**Shear strain between [100] and [001] as a handle on the mean nearest-neighbour distance of BaSn2PbO6 (P4/mmm)**

Here's the question: at which shear strain between [100] and [001] does the mean nearest-neighbour distance of BaSn2PbO6 (P4/mmm) reach 2.233 Å, to within 0.001 Å? We answer it with MACE-MPA-0 calculations in MACE 0.3.16. Our options for the calculation are 0, +1.2, +2.4 and +3.6 %. Any answer has to be one of these.

We start at 0 % and get 2.243 Å.

Look at where we started: an end of the range, and the value was already too high. Only one direction is left, so we go to +1.2 %, which gives 2.240 Å.

Put a straight line through the last two results and it crosses the target around +4.0 %. The closest setting on offer is +3.6 %, which gives 2.234 Å.

Here the result is inside the tolerance, and the search is done after three runs.